The task is to find the biaxial strain in the (10-10) plane at which Re (hcp) has a minimum optical phonon frequency of 81.79 cm⁻¹, to within 5.00 cm⁻¹. The calculations use PBEsol in the unnamed plane-wave code. Only the settings -3, -1.5, 0, +1.5 and +3 % are available for runs.

At 0 %, the first calculation yields 91.80 cm⁻¹. The result exceeds the target. A second run at −3 % is needed to see the trend, and it yields 121.13 cm⁻¹.

The last two runs define a line that meets the target near +1.0 %. Running at +1.5 %, the nearest setting, gives 66.01 cm⁻¹. Both neighbouring settings, 0 % and +1.5 %, miss the tolerance, although the target of 81.79 cm⁻¹ lies between their results. The search therefore reports 0 % as the closest, with 91.80 cm⁻¹. Interpolating linearly between the two results gives an estimate of about +0.6 %.